### Matching a required density among crystals of space group Pm

Among 12 crystals of space group Pm, one with a density of 9.9 g/cm³, within 0.3 g/cm³, is sought. Calculations use PET-OMat-S in UPET 0.3.1, one candidate per run.

Mean atomic mass is already known for each candidate:

```
candidate      mean atomic mass (u)
Al3Ga3CoNiPt2                 79.79
YCo2Au2As2                   107.22
Ca2Ga3Ag3                     76.62
Ni3Pt5Si6Ge2                  91.58
TaNi2PtSi4                    75.72
Pt5IrSi5Ge                   115.06
ZnAl2SiN4                     25.43
ZrPt4MoSi6                    94.67
Si4Ge3Sn                      56.12
Ga5InSb2AsP3                  72.90
Zr4Pd3PtSi3Ge                 86.34
V3Ni4Si                       51.96
```

In earlier results for crystals of space group Pm, the mean atomic mass and the density mostly rise together. A candidate with a higher mean atomic mass is therefore expected to have a higher density.

Candidate one, TaNi2PtSi4, yields 8.8 g/cm³. The value is too low. Zr4Pd3PtSi3Ge, whose mean atomic mass is higher at 86.34 u, gives 8.5 g/cm³. The rule of thumb fails for Zr4Pd3PtSi3Ge: its result is further from the target. Factors besides mean atomic mass play a part. ZrPt4MoSi6 follows, chosen for its higher mean atomic mass of 94.67 u. Result: 10.0 g/cm³. The target is met within the tolerance, and this crystal ends the search.